Calculations with PBEsol in VASP 6.6.1 are used to find the biaxial strain in the (110) plane that brings the mean nearest-neighbour distance of NaAgCl2 (P4/mmm) to 2.7335 Å, within 0.0020 Å. Calculations are available only at the following settings: 0, +0.8, +1.6 and +2.4 %.

The search begins at 0 %, with a result of 2.7436 Å. Because the first setting lay at the limit of the range and the value came out too high, only one side is left to search. The run at +0.8 % gives 2.7344 Å. The target of 2.7335 Å is thus met within the tolerance, and the search stops here.